Which of 10 crystals of space group P2_1 has a band gap of 0.185 eV, within 0.040 eV? To find out, I calculated the band gap for one candidate at a time. I used rev-vdW-DF2 in VASP.

Earlier calculations give the mean nearest-neighbour distance for every candidate. We collect them in the following table.

| candidate | mean nearest-neighbour distance (Å) |
|---|---|
| PdPtSe3S | 2.38 |
| PdPtSe2S2 | 2.31 |
| GaAsP2Te6 | 2.57 |
| Pd2Se3S | 2.37 |
| Ge4Se3S | 2.54 |
| Pd2TeSe3 | 2.58 |
| GaAsP2Se6 | 2.32 |
| GeSn3O4 | 2.05 |
| PdPtTeSe3 | 2.49 |
| GaAsP2S6 | 2.14 |

We use a trend to guide the search. For crystals of space group P2_1, earlier results link a larger mean nearest-neighbour distance to a smaller band gap in most cases.

First, GeSn3O4 is calculated. The result is 1.458 eV.

The value lies above the target. A crystal with a larger mean nearest-neighbour distance is therefore next. This is Ge4Se3S, at 2.54 Å. The result is 0.758 eV.

Since the value is too high, the search moves to a larger mean nearest-neighbour distance. The next candidate is Pd2TeSe3, with 2.58 Å. It gives 0.000 eV.

A straight line through the last two results puts the target at a mean nearest-neighbour distance of about 2.57 Å. Of the remaining candidates, GaAsP2Te6 comes nearest, with 2.57 Å. It gives 0.182 eV.

This crystal meets the target. No further candidates need to be checked.